# Tuning the volume per atom of Al7Co4Ir (Pmmm) through the biaxial strain in the (001) plane

This search seeks the biaxial strain in the (001) plane for which the volume per atom of Al7Co4Ir (Pmmm) equals 15.038 Å³ within 0.020 Å³. All runs are PET-OMat-S calculations in UPET 0.3.1. Only the settings -1, -0.5, 0, +0.5 and +1 % are available for calculation.

The first run, at 0 %, gives 14.917 Å³.

The search has so far given a value that is too low. We used the fact that stretching a crystal usually gives it more volume to choose the next setting. That setting is +0.5 %. The result is 15.033 Å³.

This result matches the target of 15.038 Å³ within the tolerance. The search ends here, after two runs.